**Searching crystals of space group Pm-3m for a given volume per atom**

Our goal is to find, among 10 crystals of space group Pm-3m, a crystal with a volume per atom of 23.92 Å³, to within 1.00 Å³. The volume per atom is calculated with LAK in VASP 6.6.1, one candidate at a time.

For every candidate we already know the mean atomic mass, listed below.

| candidate | mean atomic mass (u) |
|---|---|
| MgPb3S4 | 97 |
| ScIn3N4 | 56 |
| AlSn3N | 79 |
| Te | 128 |
| Ca3BiN | 69 |
| K4I3Cl | 72 |
| Li4ClF3 | 15 |
| Ca3InO | 50 |
| La3MgO | 91 |
| Ba4TeSe3 | 114 |

For crystals of space group Pm-3m, earlier results suggest that a higher mean atomic mass mostly goes with a larger volume per atom. That tells us which candidate to try. First up is K4I3Cl, with a volume per atom of 41.20 Å³. The result exceeds the target. The next choice, Li4ClF3, has a lower mean atomic mass of 15 u and gives 10.46 Å³. A straight line through the last two results puts the target at a mean atomic mass of about 40 u. Of the crystals left, Ca3InO comes closest with 50 u, and it gives 23.68 Å³. This is the crystal we were looking for, so the search ends here.